The goal is a density of states near the Fermi level of 0.193 states/eV per atom, within 0.007 states/eV per atom, for Si3GeC2 (I-4m2), and the setting we vary is the thickness of a film with (100) faces. All runs use PBEsol in VASP 6.6.1. Runs are only possible at the following settings: 4.9, 6.5, 8.1 and 9.7 Å.

The first run, at 4.9 Å, gives 0.358 states/eV per atom. The first run used the setting at the very end of the range, and its result came out too high. That leaves only the settings on one side of it, so the next run used 8.1 Å, which gave 0.188 states/eV per atom. With that, the result sits within the tolerance of the target, and the search closes after two runs.